Tuning the lattice parameter a of Ni7PtSi8 (Cm) by pressure

At which pressure does the lattice parameter a of Ni7PtSi8 (Cm) reach 11.1572 Å, within 0.0090 Å? This was determined by rev-vdW-DF2 calculations in CP2K. The available settings are limited to 0, 2.5, 5 and 7.5 GPa.

The search begins at 2.5 GPa, where the result is 11.2749 Å. The result up to this point is too high. Given that pressure usually shortens the lattice parameters, the setting 5 GPa is taken next, and it gives 11.2169 Å. The last two runs, joined by a straight line, point to approximately 7.6 GPa. At 7.5 GPa, the closest available setting, the value is 11.1603 Å. This agrees with the target of 11.1572 Å within the tolerance, and the search ends after three runs.